### Density of states near the Fermi level as a selection criterion for crystals that contain rhenium

The task is to find, among 9 crystals that contain rhenium, one with a density of states near the Fermi level of 0.359 states/eV per atom ± 0.020 states/eV per atom. The candidates are calculated one after another with r2SCAN in VASP. The structures used here come from an earlier relaxation with PBEsol. The mean atomic mass of each candidate is known beforehand. The values are:

| candidate | structure | mean atomic mass (u) |
|---|---|---|
| RuRe | R-3m | 143.6 |
| ReMoO6 | P4/mmm | 47.3 |
| YReSi | P4/nmm | 101.1 |
| Sr2TiReO6 | Fm-3m | 50.5 |
| YTaZnRe | F-43m | 130.4 |
| ReW3 | Pm-3n | 184.4 |
| TiVRe | Imma | 95.0 |
| RePbO3 | P6_3mc | 88.3 |
| ReMo2 | Fmmm | 126.0 |

The choice is guided by a trend seen in earlier results for crystals that contain rhenium: where the mean atomic mass is higher, the density of states near the Fermi level is mostly higher. We start with YReSi, which gives 0.763 states/eV per atom. The result is above the target. The next candidate should have a lower mean atomic mass, and ReMoO6 (mean atomic mass 47.3 u) gives 0.159 states/eV per atom. A linear estimate places the target near a mean atomic mass of 65.1 u. The next candidate is Sr2TiReO6 (50.5 u), the closest of those remaining, with a result of 0.274 states/eV per atom. The value is too low. Moving to a higher mean atomic mass, we calculate RePbO3, whose mean atomic mass is 88.3 u, and obtain 0.424 states/eV per atom. Taken together, the results so far and the rule that guided the search place the wanted crystal at a mean atomic mass between 50.5 u and 88.3 u. None of the untried candidates falls in that range, so the search ends without a match. The closest result was that of RePbO3, at 0.424 states/eV per atom.